At what pressure does the minimum optical phonon frequency of NaLi3H8N4 (C2) reach 55.7 cm⁻¹, within 3.0 cm⁻¹? Calculations with r2SCAN in the unnamed code answer this. The choice of settings is fixed. Calculations can be done at 0, 1.5, 3 and 4.5 GPa, and at no other values.

We start at 0 GPa. The result is 27.4 cm⁻¹. The first run used the setting at one end of the range. Its result was too low. Only settings on one side remain, so 3 GPa comes next. It gives 57.8 cm⁻¹. Close enough. The target of 55.7 cm⁻¹ is reached, and the search ends after two runs.